# Adjusting the biaxial strain in the (0001) plane to set the band gap of LiTa2AgO6 (R3)

The task here is to find the biaxial strain in the (0001) plane at which the band gap of LiTa2AgO6 (R3) comes to 2.362 eV, within 0.006 eV. We answer it by calculation with PBE in VASP. Only a discrete set of settings can be examined here, namely -3, -2, -1 and 0 %.

The search starts at -1 %, where the calculation gives 2.320 eV. Too low, then. To learn which way the value moves, a second run is made at -2 %, yielding 2.281 eV. A linear estimate from the last two runs places the target near +0.1 %. We take the nearest available setting, 0 %, and obtain 2.365 eV. This lies within the tolerance of the target, so the search ends after three runs.